Looking through crystals that contain boron for a set mean nearest-neighbour distance

The task is to find, among 11 crystals that contain boron, one with a mean nearest-neighbour distance of 2.51 Å, give or take 0.02 Å. Each candidate is calculated in turn with r2SCAN in VASP. We already know the mean atomic mass of all candidates. Here it is:

| candidate | mean atomic mass (u) |
|---|---|
| Ta2WB6 (R-3m) | 67.84 |
| YScBN3 (P3m1) | 31.12 |
| GaBP2 (P-4m2) | 35.62 |
| B4SbAsP2 (Pmm2) | 37.73 |
| GaPbBO4 (Pnma) | 50.25 |
| GaBSbAs (Pmm2) | 69.30 |
| TlPd6BBi (P-6) | 118.08 |
| LuRu3B2 (P6/mmm) | 83.30 |
| B2AsN (P-4m2) | 27.64 |
| Ga3B2N5 (I-4m2) | 30.08 |
| AlB3P4 (Amm2) | 22.91 |

Earlier results for crystals that contain boron show a pattern. Those with a higher mean atomic mass mostly have a larger mean nearest-neighbour distance. That helps steer the search. The first calculation is for AlB3P4. It yields 2.03 Å. This is below the target. A candidate with a higher mean atomic mass should help, and LuRu3B2 has one, at 83.30 u. Its result is 2.32 Å. The result falls short. We turn to a crystal with a higher mean atomic mass: TlPd6BBi, at 118.08 u. Its result is 2.52 Å. That makes this crystal the answer. It took three runs to find it.